The question now is which of 9 chlorine-doped crystals has a substitution energy of -0.510 eV, to within 0.050 eV. I calculate the substitution energy with PET-MAD-S 1.6+D3(BJ) in UPET, one candidate at a time. Here is the distance to the site's neighbours of each candidate, as found in earlier calculations.

\begin{tabular}{lrrr}
\hline
candidate & crystal structure & defect & mean distance to neighbours (Å) \\
\hline
WSeS & P-6m2 & Cl-doped, cell of 24 atoms & 2.51 \\
Mo4Se7S & P3m1 & Cl-doped, cell of 36 atoms & 2.50 \\
Bi4Se3 & R-3m & Cl-doped, cell of 28 atoms & 2.95 \\
SiS2 & – & Cl-doped, sheet, cell of 36 atoms & 2.28 \\
HfSeS & P2\_1/m & Cl-doped, cell of 24 atoms & 2.69 \\
SnS2 & CdI2 type & Cl-doped, +1.6\% biaxial strain in the (0001) plane, cell of 27 atoms & 2.77 \\
ZrHfSeS3 & P3m1 & Cl-doped, cell of 24 atoms & 2.68 \\
ZrHfSe2S2 & P-3m1 & Cl-doped, cell of 24 atoms & 2.66 \\
Sb2Te2Se & P-1 & Cl-doped, cell of 30 atoms & 3.13 \\
\hline
\end{tabular}

For chlorine-doped crystals, I know from earlier results that the substitution energy mostly falls as the distance to the site's neighbours rises. Where I need a lower substitution energy, I pick a candidate whose distance to the site's neighbours is larger.

My first choice is Cl-doped Mo4Se7S, with a result of -0.033 eV. The result is too high. The next candidate should have a larger distance to the site's neighbours, so I take Cl-doped HfSeS, with 2.69 Å, and obtain -0.478 eV. That is within the tolerance, so this is the crystal I was looking for.